Among 11 crystals of space group C2/m, the task is to find one with a band gap of 1.600 eV, within 0.100 eV. Candidates were run with HSE06@PBE in GPAW, one by one. The crystal structures were relaxed beforehand with PBE+D3(BJ), a different method from the one used for the values here. The table below gives the mean atomic mass of each candidate, which is known beforehand.

```
candidate	mean atomic mass (u)
HgH4C4N2Cl2	27.0
BiS2	91.0
Ga4GeS8	46.8
W2Se3S	106.1
ZnCdCl4	53.3
TeO3	43.9
MgZnBr4	68.2
InAuCl4	75.6
AlBr3	66.7
HfPt2Se6	115.8
Nb2O5	38.0
```

The choice is guided by earlier results for crystals of space group C2/m. In these, crystals with a higher mean atomic mass mostly have a smaller band gap.

The search begins with HgH4C4N2Cl2, which gives 3.753 eV. Since the value is too high, the next candidate should have a higher mean atomic mass. That is AlBr3, at 66.7 u, and it yields 4.751 eV. Contrary to the rule of thumb, AlBr3 took the value further from the target. The mean atomic mass is evidently not the only factor, so the search carries on. Since the value is too high, the next candidate should have a higher mean atomic mass. That is HfPt2Se6, at 115.8 u, and it yields 0.550 eV. A linear estimate from the last two results points to a mean atomic mass near 103.5 u. The closest remaining candidate is W2Se3S, at 106.1 u, which yields 1.240 eV. A straight line through the last two results puts the target at a mean atomic mass of about 101.0 u. Of the crystals left, BiS2 comes nearest (91.0 u), and it gives 1.584 eV. So this is the crystal we were after, and no further candidates need checking.